At what strain along [100] under uniaxial stress does the transverse strain of Sn2SeS3 (Imm2) come to 0.36 %, within 0.05 %? To answer this, we carried out PET-OMAD-S calculations with UPET. Runs could be performed only at -2.4, -1.2, +1.2 and +2.4 %.

The search begins at -2.4 %, with a result of 0.51 %. At this point the value is too high. It is known that a crystal that is stretched in one direction usually shrinks across it. Following this, we chose +1.2 %, which gives -0.24 %. Fitting a straight line to the last two points gives an estimate of about -1.7 %. The next run is at the nearest available setting, -1.2 %, and gives 0.26 %. No available setting meets the tolerance. The results for -2.4 % and -1.2 %, which are neighbours, bracket the target of 0.36 %, and of the two, -1.2 % comes closest with 0.26 %. Linear interpolation puts the target at about -1.7 %.